## Searching over pressure for a target lattice parameter b in H3SeC4 (P2_1/c)

For H3SeC4 (P2_1/c), we look for the pressure that gives a lattice parameter b of 5.56 Å (within 0.05 Å). Calculations with HSE06+D3(BJ) in the unnamed code will tell us. The answer must come from the settings we can actually run. Those are 0, 1.5, 3 and 6 GPa, and only those.

The first run is at 0 GPa. It gives 5.70 Å. Physics tells us that pressure usually shortens the lattice parameters. The value is too high, so we step to 3 GPa. The result is 5.34 Å. From a straight line through the last two results, we expect the target near 1.2 GPa. The nearest setting on offer is 1.5 GPa. There we get 5.47 Å. Here we must stop. The results for 0 GPa and 1.5 GPa bracket the target of 5.56 Å. Yet both miss the tolerance, and there is no setting between them. We report 1.5 GPa as the closest, with 5.47 Å. Linear interpolation puts the target near 0.9 GPa.